**Crystals of space group Imm2 screened by maximum zone-centre phonon frequency without LO shift**

Question: which of the 14 crystals of space group Imm2 has a maximum zone-centre phonon frequency without LO shift of 390 cm⁻¹, within 9 cm⁻¹? The maximum zone-centre phonon frequency without LO shift is calculated with PET-OMat-S in UPET, one candidate at a time. Mean nearest-neighbour distance of the candidates, from earlier calculations:

<table>
<tr><th>candidate</th><th>mean nearest-neighbour distance (Å)</th></tr>
<tr><td>CoNiRuSi6</td><td>2.348</td></tr>
<tr><td>NbNiPt</td><td>2.709</td></tr>
<tr><td>RbLaAs</td><td>3.141</td></tr>
<tr><td>SiGe9</td><td>2.468</td></tr>
<tr><td>CoCuAg</td><td>2.587</td></tr>
<tr><td>Ga3As2P</td><td>2.422</td></tr>
<tr><td>Al3As2P</td><td>2.418</td></tr>
<tr><td>Pt7Si4</td><td>2.447</td></tr>
<tr><td>In3As2P</td><td>2.617</td></tr>
<tr><td>CrOsW2O12</td><td>1.877</td></tr>
<tr><td>AlGa4SbAs4</td><td>2.517</td></tr>
<tr><td>LaSmNi2Rh2</td><td>2.749</td></tr>
<tr><td>Al2InAsP2</td><td>2.432</td></tr>
<tr><td>HfMoP2</td><td>2.513</td></tr>
</table>

In earlier results for crystals of space group Imm2, the maximum zone-centre phonon frequency without LO shift is mostly lower where the mean nearest-neighbour distance is larger. This is used to select among the candidates. First candidate: HfMoP2, with a maximum zone-centre phonon frequency without LO shift of 372 cm⁻¹. Since the last result is too low, the next candidate has a smaller mean nearest-neighbour distance: Pt7Si4, at 2.447 Å, giving 392 cm⁻¹. The result matches the target 390 cm⁻¹, so this is the crystal looked for. The search stops after two runs.